For HfN (rock salt), the biaxial strain in the plane normal to [001] is varied until the volume per atom is within 0.04 Å³ of 11.65 Å³. The runs use PBE in the unnamed plane-wave code. No runs can be made at settings other than -3, -2.5, -1.5, -0.5, 0, +0.5, +1, +1.5, +2 and +3 %.

The first run, at +1.5 %, gives 12.05 Å³. The next run uses 0 % and gives 11.76 Å³. It was chosen because the value so far is too high and stretching a crystal usually gives it more volume. The linear estimate from the last two runs is about -0.57 %. The closest setting that can be run is -0.5 %, and it gives 11.67 Å³. The result lies close enough to the target of 11.65 Å³, so no further run is needed.

Runs described in this section are collected below in the order they were carried out.

```
strain (%)  volume per atom (Å³)
1.5                        12.05
0                          11.76
-0.5                       11.67
```